# Dependence of the Fermi velocity of VMoN2 (P-6m2) on strain along [11-20] under uniaxial stress

At which strain along [11-20] under uniaxial stress does the Fermi velocity of VMoN2 (P-6m2) come to 4.04 ×10⁵ m/s, within 0.01 ×10⁵ m/s? The question is addressed by calculations with PBE, carried out in Quantum ESPRESSO. Calculations are available only at 0, +0.5, +1 and +1.5 %, so the question can be answered only for these settings.

For the first run, at 0 %, the value obtained is 4.12 ×10⁵ m/s.

Because the opening run at the extreme end of the range already produced a value above the target, the search could move in one direction only. At +1 % the result was 4.04 ×10⁵ m/s.

In total two runs were needed, as this result falls within the tolerance.